Search over strain along [0001] under uniaxial stress for a chosen density in ZrMoC2 (R-3m)

Search over the strain along [0001] under uniaxial stress for ZrMoC2 (R-3m), target density 7.72 g/cm³, tolerance 0.01 g/cm³. Method PBE, program GPAW. Only the following settings are open for runs: -3.6, -2.4, -1.2 and 0 %.

First run at -3.6 %: 7.76 g/cm³.

Current value: too high. Since stretching a crystal usually lowers its density, the next setting is -2.4 %. Result: 7.72 g/cm³. The target was 7.72 g/cm³, and this result is within tolerance. Done.